# Which of the crystals that contain yttrium has the wanted maximum zone-centre phonon frequency without LO shift

Which of 10 crystals that contain yttrium has a maximum zone-centre phonon frequency without LO shift of 612.11 cm⁻¹, within 10.00 cm⁻¹? The maximum zone-centre phonon frequency without LO shift is calculated for one candidate at a time with PET-MAD-S 1.6 in UPET 0.3.1. Known values of mean atomic mass for the candidates:

| candidate | mean atomic mass (u) |
|---|---|
| YAl4BN6 (P3m1) | 24 |
| Cs2NaYF6 (Fm-3m) | 49 |
| Y2InN3 (Immm) | 56 |
| Y3AlCdS7 (P6_3) | 53 |
| YAlN2 (P-4m2) | 36 |
| Y6ScAlN8 (P2/m) | 45 |
| YAu (CsCl type) | 143 |
| LaYPt4Ge4 (P4mm) | 130 |
| Y2MgGeS6 (P-6m2) | 47 |
| LaYP2 (P4/mmm) | 72 |

Among crystals that contain yttrium, those with a higher mean atomic mass mostly have a lower maximum zone-centre phonon frequency without LO shift. The search uses this as a guide. Starting with YAl4BN6 gives 1137.03 cm⁻¹. This is too high. A crystal with a higher mean atomic mass is next: LaYPt4Ge4, with 130 u. It gives 240.80 cm⁻¹. Linear estimate from the last two results: mean atomic mass of about 86 u. Nearest remaining candidate: LaYP2, at 72 u. Result: 255.79 cm⁻¹. The value falls short. Moving to a lower mean atomic mass, the next candidate is YAlN2 (36 u). It gives 614.24 cm⁻¹. This crystal is the match. The search took four runs.